At which pressure does Li3P (P6_3/mmc) have a density of 1.77 g/cm³, within 0.02 g/cm³? Calculations with r2SCAN in GPAW 26.7.0 provide the answer. It is worth keeping in mind that the runs are limited to a fixed set of settings, namely 0, 3, 6, 9 and 12 GPa.

Our first run is at 3 GPa. It gives 1.55 g/cm³. Our current result is too low. We know from physics that pressure raises the density. This points to 9 GPa as the next setting, and the calculation gives 1.71 g/cm³. The linear estimate from the last two runs is about 11.3 GPa. The nearest available setting is 12 GPa, and there the value is 1.78 g/cm³. Since this lies within the tolerance, no further runs are needed. In total the search took three runs.